## Setting the density of ZrO2 (P2_1/c) through the biaxial strain in the (001) plane

The density of ZrO2 (P2_1/c) is to be brought to 5.751 g/cm³, within 0.020 g/cm³. The required biaxial strain in the (001) plane is found by runs with PBE, done in VASP. No settings other than -3, -1.5, 0, +1.5 and +3 % can be used for the runs.

The starting point is 0 %. There, 5.668 g/cm³ is found. The present value is too low. The side to search is set by a known relation: stretching a crystal usually lowers its density. Accordingly -3 % is used. It yields 5.853 g/cm³. The target is placed at about -1.3 % by a straight line through the last two runs. The run at -1.5 %, the nearest setting, gives 5.758 g/cm³. This is within the tolerance, and the search ends.

A summary of every run is given in the following table, in the order of calculation.

| strain (%) | density (g/cm³) |
|---|---|
| 0 | 5.668 |
| -3 | 5.853 |
| -1.5 | 5.758 |